### Finding a target maximum gap near the Fermi level among point defects in crystals that contain selenium

We look for a maximum gap near the Fermi level of 0.578 eV, within 0.050 eV, among 11 point defects in crystals that contain selenium. Each candidate is calculated separately. The method is PBE, the program VASP 6.6.1.

Below is the distance to the site's neighbours of each candidate, as found in earlier calculations.

```
candidate   crystal structure                                                             defect  mean distance to neighbours (Å)
PbSe                rock salt                                         As-doped, cell of 32 atoms                           3.0377
GeSnSe4                     –                                                      25% In, sheet                           2.7851
Zn5SeS4                   I-4                                         Al-doped, cell of 30 atoms                           2.3113
Sn2SeS3                  R-3m                                         Cl-doped, cell of 24 atoms                           2.8280
Zn5HgSe3S3               P3m1                                          P-doped, cell of 36 atoms                           2.4212
Sb2TeSe2                    –                                  Cl-doped, sheet, cell of 35 atoms                           2.9638
MgZn4Se4S                 R3m                                         Te-doped, cell of 30 atoms                           2.6837
ZnSe                 wurtzite  P-doped, +2% biaxial strain in the (0001) plane, cell of 36 atoms                           2.3487
CdSe                 wurtzite                                         Al-doped, cell of 36 atoms                           2.4668
Li2Se            antifluorite                  6.25% Zn, +0.5% biaxial strain in the (110) plane                           2.6522
Li4PbSe2I2             P4/mmm                                         Te-doped, cell of 36 atoms                           2.8541
```

Earlier results hold a useful hint for point defects in crystals that contain selenium. Those with a larger distance to the site's neighbours tend to have a smaller maximum gap near the Fermi level. So the distance to the site's neighbours guides the search.

1. The first candidate is As-doped PbSe. Its maximum gap near the Fermi level comes out as 0.251 eV.
2. The result is too low. A crystal with a smaller distance to the site's neighbours should help. We choose Te-doped Li4PbSe2I2, at 2.8541 Å, and get 0.719 eV.
3. The straight line through the last two results reaches the target at a distance to the site's neighbours of about 2.9094 Å, and Cl-doped Sb2TeSe2 (2.9638 Å) is closest among those left. It gives 0.562 eV.

This is the crystal we want. It took three runs to find it.